Finding the biaxial strain in the plane normal to [111] that gives ZnTe (zinc blende) a chosen volume per atom

For ZnTe (zinc blende), the volume per atom is to reach 28.90 Å³, within 0.10 Å³. The biaxial strain in the plane normal to [111] needed for this is found with r2SCAN calculations in the unnamed code. The available runs are limited to -1, -0.67, 0 and +1.35 %.

At 0 %, the first run gives 28.56 Å³. So far the value is too low. It is known that stretching a crystal usually gives it more volume. The search therefore moves to +1.35 %, which gives 29.12 Å³. No setting meets the target of 28.90 Å³. It lies between the results for 0 % and +1.35 %, which are neighbours. Both miss the tolerance. The nearest result is 29.12 Å³, from +1.35 %. Linear interpolation puts the target at about +0.82 %.